### The ionisation energy of InN (zinc blende) as a function of thickness of a film with (110) faces: locating a target value

We want to find the thickness of a film with (110) faces at which InN (zinc blende) has an ionisation energy of 5.316 eV, to within 0.010 eV. The calculations are done with PBEsol in Quantum ESPRESSO 7.5. In this protocol, the allowed settings are fixed to 3.5, 7.1, 10.6 and 14.1 Å. Intermediate settings cannot be run.

We start at 10.6 Å and obtain 5.253 eV. That is too low. With one run we cannot tell which way to go, so a second run is made at 3.5 Å. It gives 5.486 eV. The runs at 3.5 Å and 10.6 Å lie on either side of the target. A run at 7.1 Å, between them, gives 5.323 eV. This lies within the tolerance around the target of 5.316 eV, so the search ends after three runs.